We look among 13 crystals of four elements for one whose formation energy is -1.65 eV/atom, to within 0.06 eV/atom. Each candidate is calculated separately with r2SCAN in VASP.

For every candidate, the mean nearest-neighbour distance is available from earlier calculations. They are listed below.

```
candidate    structure  mean nearest-neighbour distance (Å)
RbHf2AlO6       P4/mmm                                2.021
LaGe2BiO6         R-3m                                2.009
ZrCoRuSi2        I-4m2                                2.431
Al4In2As3N3         Cm                                2.072
Ga2InSb2As       I-4m2                                2.617
TiAl2RuW          I4mm                                2.633
AlIn5As2P4        P3m1                                2.524
Al4As2PN           I-4                                2.125
ScAl2InS6           Cm                                2.362
Ca4BiAsO          Cmcm                                2.659
GaHgSbTe           R3m                                2.685
Zr2HfW3N6           P3                                2.098
MgZn2SnO4         C2/m                                2.118
```

The choice is guided by earlier results for crystals of four elements, in which a larger mean nearest-neighbour distance mostly meant a higher formation energy.

1. Al4In2As3N3 first. Its formation energy is -0.59 eV/atom.
2. Too high, so we go to a smaller mean nearest-neighbour distance: LaGe2BiO6 (2.009 Å), which gives -1.67 eV/atom.

So this is the crystal we were looking for.